To find a crystal with a volume per atom of 23.81 Å³, within 0.60 Å³, among 14 crystals of space group Pm that contain tin, the candidates are calculated successively with PET-OMAD-S in UPET.

Known values of the mean atomic mass for all candidates are collected in the table below.

| candidate | mean atomic mass (u) |
|---|---|
| MoSnO5 | 42.09 |
| Si5Ge4SnC2 | 47.81 |
| HfSi2GeSn2N8 | 46.91 |
| CrSnO5 | 35.81 |
| GeSn2Pb | 129.31 |
| Si2GeSn | 61.88 |
| ZnGa2SnN4 | 47.45 |
| SiGe4SnN8 | 39.24 |
| WSnO5 | 54.65 |
| InCu3Ag2Sn2 | 94.83 |
| Ge2SnN4 | 45.71 |
| ZnSnN2 | 53.03 |
| Ge5Sn3 | 89.91 |
| Ge6Sn2TeSe7 | 84.60 |

Among crystals of space group Pm that contain tin, a higher mean atomic mass has in earlier results mostly gone together with a larger volume per atom. The search draws on this tendency.

The first calculation, for Si5Ge4SnC2, gives a volume per atom of 17.50 Å³. Being too low, this value points to a crystal with a higher mean atomic mass. Ge6Sn2TeSe7, with 84.60 u, is calculated next and gives 23.68 Å³. This crystal thus satisfies the criterion, and the search ends here.